The question here is which biaxial strain in its plane gives SnSeS (single layer) a film height of 3.003 Å, within 0.004 Å. It is answered by a series of r2SCAN calculations in GPAW 26.7.0. Calculations are available only at the settings -1.2, 0, +1.2 and +2.4 %.

The first run, at 0 %, gives 3.034 Å. A second point is needed, as the value is too high but one run cannot show which way to go. At −1.2 %, the result is 3.064 Å. A straight line fitted to the previous two runs crosses the target at about +1.2 %. The next calculation uses the closest available setting, +1.2 %, and yields 3.004 Å. Since this value is within the tolerance of the target value, no further runs are needed.